At which strain along the line at right angles to a shortest lattice vector under uniaxial stress does WMoS4 (single layer) reach a band gap of 1.64 eV, within 0.01 eV? We answer that by running TPSS calculations in VASP. Before any of this, the crystal structures were relaxed using PBEsol. We can only run it at 0, +1, +2 and +3 %, so those are the settings to pick from.

Starting at 0 %, we get 1.84 eV. Here the first run already used the outermost setting and landed too high. With only one side left to try, we take +2 %, and the result is 1.73 eV. From a straight line through the last two runs, the target should be around +3.6 %. We run at +3 %, the nearest available setting, and get 1.64 eV. This is close enough to 1.64 eV, within the tolerance, so the search is done after three runs.

Here are all the runs from above, in the order we did them.

```
strain (%)  band gap (eV)
0                    1.84
2                    1.73
3                    1.64
```